At which biaxial strain in the (110) plane does the volume per atom of Mg4VN4 (P-43m) reach 11.735 Å³, within 0.040 Å³? Calculations with PBEsol in VASP 6.6.1 answer this. Only the values -2.4, -1.2, 0, +1.2 and +2.4 % can be sampled in the calculations.

The first run, at 0 %, gives 12.110 Å³.

The value so far is too high. We know that stretching a crystal usually gives it more volume. The next run therefore used -2.4 %. It gave 11.741 Å³. This result lies close enough to the target of 11.735 Å³. The search stops after two runs.